**Tuning the mean nearest-neighbour distance of Hf2Se3S (single layer) through the biaxial strain in its plane**

The aim of this part of the work was to locate the biaxial strain in its plane for which the mean nearest-neighbour distance of Hf2Se3S (single layer) equals 2.6255 Å within a tolerance of 0.0020 Å. The calculations were carried out with CHGNet 0.3.0 in the chgnet package. Since runs are possible only at 0, +1.5, +3 and +6 %, the answer is restricted to these values.

The first calculation, at +6 %, gives 2.6500 Å. It is known that stretching a crystal usually moves its atoms apart. As the current result was too high, this pointed to +3 % as the next setting, and the run there gave 2.6344 Å. The straight line defined by the last two results crosses the target at approximately +1.3 %, so the next run was made at +1.5 %, the nearest available setting. It yields 2.6262 Å. The result is thus within the tolerance, and the search concluded after three runs in total.

The table below lists all of the runs described above in the order in which they were performed.

| strain (%) | mean nearest-neighbour distance (Å) |
|---|---|
| 6 | 2.6500 |
| 3 | 2.6344 |
| 1.5 | 2.6262 |